Biaxial strain in its plane as a handle on the minimum direct gap of Zr2SeS3 (single layer)

The question here is which biaxial strain in its plane brings the minimum direct gap of Zr2SeS3 (single layer) to 0.97 eV, with a tolerance of 0.01 eV. The runs were done with PBEsol in Quantum ESPRESSO. The set of possible settings is limited to -0.8, 0, +0.8 and +1.6 %.

At 0 %, the first result is 1.04 eV. We are above the target and cannot yet tell which way to move, so we run at +0.8 %. The result is 1.11 eV. From the last two runs, a linear estimate places the target at about -0.80 %. At -0.8 %, the nearest available setting, we obtain 0.96 eV. At -0.8 %, the result of 0.96 eV meets the target of 0.97 eV, after three runs.

Here is the full list of runs, kept in the order in which they were made.

\begin{tabular}{lr}
\hline
strain (\%) & minimum direct gap (eV) \\
\hline
0 & 1.04 \\
0.8 & 1.11 \\
-0.8 & 0.96 \\
\hline
\end{tabular}